Which of 13 crystals of three elements comes to a density of 11.00 g/cm³, within 0.30 g/cm³, was determined through successive PBEsol calculations in the unnamed plane-wave code, one candidate per run.

The mean atomic mass of each candidate is already known and is listed in the following table.

| candidate | structure | mean atomic mass (u) |
|---|---|---|
| LuInPd | P-62m | 132.1 |
| SrTiO3 | I4/mcm | 36.7 |
| Al3Ga2As5 | I-4m2 | 59.5 |
| Ni2BC | P2_1/m | 35.1 |
| Sc2PC2 | I4/mmm | 29.0 |
| ZnGeO2 | P3m1 | 42.5 |
| Nb2CrSi6 | C222 | 45.1 |
| Ga2TeS2 | I4_1md | 66.2 |
| TaSiGe | Cm | 93.9 |
| Al6Sb5P | Pmm2 | 66.8 |
| Cd2SeS | I-42d | 84.0 |
| SnPb2C3 | Imm2 | 94.9 |
| HfTaN | P4/nmm | 124.5 |

In earlier results for crystals of three elements, the mean atomic mass and the density mostly rise together, and this relation guided which candidate came next. The search begins with Ga2TeS2, which gives 4.36 g/cm³. Since the value falls short of the target, the next candidate is LuInPd, whose mean atomic mass is higher at 132.1 u. Its result is 10.81 g/cm³. This crystal is therefore the one that was sought, and the search ended there.